The aim is to find, among 15 crystals that contain aluminium, a crystal with a minimum optical phonon frequency of 70.89 cm⁻¹ within 4.00 cm⁻¹. Candidates are calculated one after another with PET-OMat-S in UPET 0.3.1.

For each candidate, the bulk modulus is already available from earlier calculations.

\begin{tabular}{lrr}
\hline
candidate & structure & bulk modulus (GPa) \\
\hline
AlFe3 & Fm-3m & 130 \\
Al5Ga2N7 & R3m & 184 \\
Al4Ir2Ru2Mo & P3m1 & 158 \\
BaHfAl4Au4 & P4mm & 81 \\
YAl4N5 & R-3m & 209 \\
BaTaAl4Au4 & P4mm & 81 \\
TiNbAl2Ni4 & P4/mmm & 172 \\
MgAl4 & R-3m & 64 \\
AlIn2As2P & Imm2 & 57 \\
Al3Ga3As2PN3 & P31m & 89 \\
Al3InBi3As & Cm & 42 \\
Al3WN4 & P2/m & 254 \\
Sc2AlIn2N5 & R3m & 187 \\
La6AlSn & P4/mmm & 39 \\
NbAl10W & P312 & 110 \\
\hline
\end{tabular}

Within crystals that contain aluminium, those with a higher bulk modulus have mostly shown a higher minimum optical phonon frequency in earlier results, and this guides the search.

The search begins with AlFe3. Its minimum optical phonon frequency is 200.05 cm⁻¹. This is too high, so a crystal with a lower bulk modulus is tried next: Al3InBi3As, whose bulk modulus is 42 GPa. It gives 24.17 cm⁻¹. Next comes MgAl4, whose bulk modulus of 64 GPa is closest to the linear estimate of 65 GPa. Its result is 92.81 cm⁻¹. A linear estimate based on the last two results points to a bulk modulus of about 57 GPa, and AlIn2As2P, the nearest remaining candidate at 57 GPa, yields 52.37 cm⁻¹. The search ends here without a match. From the results so far and the rule that guided the search, the wanted crystal should have a bulk modulus between 57 GPa and 64 GPa, but none of the untried candidates falls in that range. The closest result came from AlIn2As2P, at 52.37 cm⁻¹.